The aim is to find, among 12 point defects in crystals that contain tungsten, one with a change in volume per atom of 1.77 % within 0.10 %. Candidates are calculated one at a time with rev-vdW-DF2 in Quantum ESPRESSO. For each candidate, previous calculations provide the distance to the site's neighbours, as shown below.

```
candidate,crystal structure,defect,mean distance to neighbours (Å)
W3MoTe4Se4,Pm,25% Br,2.62
WMoTe2S2,P3m1,"Bi-doped, cell of 24 atoms",2.89
W2TeS3,P3m1,"As-doped, cell of 24 atoms",2.55
WMoTe2SeS,P3m1,"Cl-doped, cell of 24 atoms",2.51
WMoSe4,P-6m2,"Bi-doped, +2.4% biaxial strain in the (0001) plane, cell of 24 atoms",2.76
TaWSe4,P-6m2,"Te-doped, cell of 24 atoms",2.78
W4Te7Se,Pm,"Mo-doped, cell of 24 atoms",2.69
WMoSeS3,P3m1,"Nb-doped, cell of 24 atoms",2.45
WMoTe3Se,P3m1,"Nb-doped, cell of 24 atoms",2.69
W2Mo2Te5Se3,P3m1,16.7% V,2.53
NbWSe3S,P3m1,16.7% As,2.57
HfWTe3S,P3m1,"Ta-doped, cell of 24 atoms",2.51
```

Previous calculations on point defects in crystals that contain tungsten show a tendency for the change in volume per atom to be larger when the distance to the site's neighbours is larger, and this informs the selection. The search begins with Bi-doped WMoTe2S2. Its change in volume per atom is calculated as 4.06 %. This is too high, so a crystal with a smaller distance to the site's neighbours is taken next: Nb-doped WMoTe3Se, whose distance to the site's neighbours is 2.69 Å. It gives 0.39 %. A linear estimate places the target at a distance to the site's neighbours of about 2.77 Å. Among the remaining candidates, Te-doped TaWSe4 is nearest with 2.78 Å, and its result is 1.74 %. With the target at 1.77 %, this result is close enough, and the search concludes with this crystal.